At which share of Se replaced by Te does the transverse speed of sound of PbSe (rock salt) come to 1.898 km/s, within 0.007 km/s? Calculations with r2SCAN in VASP give the answer. Keep in mind that runs exist for 0, 25, 50, 75 and 100 % only.

At 75 %, the first run gives 1.838 km/s.

That is too low, and one run alone does not show which way to go, so a second run is made at 50 %. It gives 1.857 km/s.

The step helped but did not reach the target, so we continue in the same direction to 25 %. The result is 1.882 km/s.

The last two runs, joined by a straight line, point to about 9 %. The nearest available setting is 0 %. It gives 1.917 km/s.

Neither 0 % nor 25 %, which are adjacent settings, gives a result within the tolerance, although 1.898 km/s falls between their results. Of the two, 25 % is closer, with 1.882 km/s. A linear estimate places the crossing at about 14 %.